### The density of states near the Fermi level of crystals that contain titanium and a search for a set value

Which of 15 crystals that contain titanium has a density of states near the Fermi level of 0.72 states/eV per atom, within 0.02 states/eV per atom? The density of states near the Fermi level is calculated with PBEsol in VASP, one candidate at a time. Previous calculations supply the mean nearest-neighbour distance for all candidates. They are collected in the following table.

| candidate | structure | mean nearest-neighbour distance (Å) |
|---|---|---|
| TiCo3Pt3Mo | P-4m2 | 2.607 |
| ZrTiSi4 | Amm2 | 2.526 |
| TiAgIr2 | P4/mmm | 2.724 |
| Ti3NbSi3Ge | Pm | 2.578 |
| LaY2TiO6 | P3m1 | 2.217 |
| TiGa5Fe2 | I4/mmm | 2.523 |
| HfTiTaN3 | Imm2 | 2.158 |
| Hf2Ti2CN3 | R-3m | 2.183 |
| Ti2NbC2N | I4mm | 2.116 |
| Ti2CoWSi4 | Pm | 2.388 |
| ZrTiVSi3 | Amm2 | 2.608 |
| TiGeSnC | Pmm2 | 2.200 |
| TiNbAl5Cu | P4/mmm | 2.682 |
| Ti2Nb3N5 | C2/m | 2.128 |
| SrTi3O6 | P4/mmm | 2.063 |

Earlier results for crystals that contain titanium show that those with a larger mean nearest-neighbour distance mostly have a higher density of states near the Fermi level. This guides the choice of the next candidate.

1. Starting with TiAgIr2, the density of states near the Fermi level comes out as 0.78 states/eV per atom.
2. The value exceeds the target. A crystal with a smaller mean nearest-neighbour distance is next, TiNbAl5Cu with 2.682 Å, and it gives 0.73 states/eV per atom.

The match is within the tolerance, so the search over crystals is complete.